## Matching a target density of states near the Fermi level among crystals of space group P-4m2

Which of 10 crystals of space group P-4m2 has a density of states near the Fermi level of 0.92 states/eV per atom, within 0.03 states/eV per atom? The density of states near the Fermi level is calculated for one candidate at a time with PBEsol in Quantum ESPRESSO 7.5. Earlier calculations give the volume per atom for each candidate. They are listed below.

| candidate | volume per atom (Å³) |
|---|---|
| Y2Co2S3O3 | 14.5 |
| ZrNbO4 | 10.7 |
| Al2PN | 14.8 |
| Y2V2S3O3 | 16.1 |
| Ga2SbN | 18.4 |
| MnFeCo3Ni3 | 10.6 |
| In2AsN | 21.2 |
| LiAuPbN2 | 14.8 |
| Mn2Co3Au3 | 13.5 |
| Fe3Cu3Sb2 | 13.6 |

In crystals of space group P-4m2, volume per atom and density of states near the Fermi level mostly move in opposite directions, according to earlier results. So a larger volume per atom points to a lower density of states near the Fermi level. This guides the choice. The first candidate is Al2PN. Its density of states near the Fermi level comes out at 0.10 states/eV per atom. The result lies below the target. Next is MnFeCo3Ni3, with a smaller volume per atom of 10.6 Å³. It gives 1.12 states/eV per atom. By a straight line through the last two results, the target lies near a volume per atom of 11.4 Å³. ZrNbO4 comes closest among the rest (10.7 Å³) and gives 0.63 states/eV per atom. Nothing was found in three runs. By the search rule and the results so far, the volume per atom of the wanted crystal lies between 10.6 Å³ and 10.7 Å³. No candidate left to try falls there. The closest was MnFeCo3Ni3's, 1.12 states/eV per atom.